Aim: to find which of 9 point defects in crystals that contain oxygen has a substitution energy of 3.64 eV, within 0.30 eV. The substitution energy is calculated with PBE in SIESTA, one candidate at a time. For each candidate, the distance to the site's neighbours is already available from previous calculations, as follows.

| candidate | crystal structure | defect | mean distance to neighbours (Å) |
|---|---|---|---|
| SiBi12O20 | I23 | N-doped, cell of 33 atoms | 2.33 |
| SrTiO3 | P4/mmm | Bi-doped, +1% biaxial strain in the (001) plane, cell of 30 atoms | 2.77 |
| Ti3WO8 | Cmmm | Hf-doped, cell of 24 atoms | 2.09 |
| Ba2HfPbO6 | P4/mmm | Sb-doped, cell of 40 atoms | 2.07 |
| ZrO2 | P2_1/c | S-doped, cell of 24 atoms | 2.58 |
| Re2MoO9 | Cmmm | P-doped, cell of 24 atoms | 2.16 |
| RbNaH2O2 | Pm | Ag-doped, cell of 36 atoms | 2.23 |
| TaNbO5 | Pm | W-doped, cell of 28 atoms | 1.96 |
| Mg4SiGeO8 | P3m1 | Sn-doped, cell of 28 atoms | 2.44 |

For point defects in crystals that contain oxygen, previous results show that the substitution energy is mostly higher where the distance to the site's neighbours is larger. The next candidate is chosen with this in mind. Sb-doped Ba2HfPbO6 is calculated first, giving a substitution energy of −1.84 eV. Since the value lies below the target, Sn-doped Mg4SiGeO8 is chosen for its larger distance to the site's neighbours of 2.44 Å. Its result is 3.78 eV. The crystal sought has thus been found, and the search is complete.